## Matching a required minimum direct gap within crystals of space group C2/m

Which of 14 crystals of space group C2/m has a minimum direct gap of 0.81 eV, to within 0.20 eV? Each candidate is calculated in turn with GLLB-SC in GPAW. These calculations start from structures that had already been relaxed with r2SCAN.

The table below gives the known mean atomic mass of every candidate.

| candidate | mean atomic mass (u) |
|---|---|
| Ag2CO3 | 46.0 |
| ZnH8Br2N4 | 19.3 |
| HfTiSn2S8 | 60.0 |
| Ga4GeO8 | 36.9 |
| Cd2HgC3N6 | 45.5 |
| Mg5ZnS6 | 31.6 |
| C | 12.0 |
| Si3GeO8 | 23.7 |
| Ca2HgC3N6 | 33.4 |
| In2Ge2O7 | 44.3 |
| HfTi3O8 | 37.5 |
| Ge3SnTe4 | 105.9 |
| Si4Sn | 46.2 |
| ZrHfSn2S8 | 63.6 |

Candidates are picked using a trend seen in earlier results for crystals of space group C2/m, where a higher mean atomic mass mostly goes with a smaller minimum direct gap.

The first calculation, for Ag2CO3, gives a minimum direct gap of 1.64 eV. Since this lies above the target, the next candidate is HfTiSn2S8, with a higher mean atomic mass of 60.0 u. It gives 0.92 eV. That matches the target of 0.81 eV, and the search stops after two runs.